Which of 11 crystals of space group P-4m2 has a band gap of 0.792 eV, within 0.100 eV? Calculations with HSE06 in VASP are run for one candidate at a time. The geometries used here come from an earlier relaxation with PBE. The following table gives the known mean atomic mass of each candidate.

```
candidate  mean atomic mass (u)
Si3Sn                        51
AlGaInSb3                    96
HfSiO4                       45
HfGeO4                       53
ZnCdO2                       52
YNbO4                        41
HfPbO4                       75
Zr2HfGeS8                    58
MgHgS2                       72
HfSnO4                       60
Be2TeS                       44
```

Earlier results for crystals of space group P-4m2 show that the mean atomic mass and the band gap mostly move in opposite directions. This trend guides the choice of candidates.

1. For the first candidate, HfSnO4, the band gap is 3.119 eV.
2. The value exceeds the target, so the search moves to a higher mean atomic mass. The next candidate, AlGaInSb3, has 96 u. It yields 0.735 eV.

This crystal is therefore the one sought, and the search ends.